# Tuning the volume per atom of Si3Ge5 (R3m) by strain along [0001] under uniaxial stress

At which strain along [0001] under uniaxial stress does Si3Ge5 (R3m) have a volume per atom of 22.31 Å³, to within 0.01 Å³? We address this with SevenNet-0 calculations in SevenNet 0.13.0. The set of possible settings was limited to 0, +0.75, +1.5 and +2.25 %.

We begin at 0 %. The result is 22.17 Å³. The result so far is too low. It is known that stretching a crystal usually gives it more volume. The next run therefore uses +1.5 %. It gives 22.31 Å³. The result is within the tolerance. No further runs are needed.